The search covers 9 crystals of the Cu3Au type. Its aim is a longitudinal speed of sound of 3.2 km/s, within 0.1 km/s. Each step is one calculation with optB88-vdW in VASP. Already known for all candidates is the mean atomic mass. It appears in the table.

| candidate | mean atomic mass (u) |
|---|---|
| YSn3 | 111.26 |
| AgAu3 | 174.69 |
| YGa3 | 74.52 |
| YAl3 | 42.46 |
| NbIr3 | 167.39 |
| Fe3As | 60.61 |
| FeCo3 | 58.16 |
| HfIr3 | 188.79 |
| YIn3 | 108.34 |

Among crystals of the Cu3Au type, a higher mean atomic mass mostly goes with a lower longitudinal speed of sound. This rule comes from earlier results. It is used to pick the next candidate.

The search starts with YGa3. The result is 4.2 km/s. This is above the target. The next candidate should have a higher mean atomic mass. The choice is YSn3 (111.26 u), which gives 3.4 km/s. The value is too high. The search moves to a higher mean atomic mass. For AgAu3, with 174.69 u, the result is 3.2 km/s. The crystal matches the target within the tolerance. No further candidates are needed.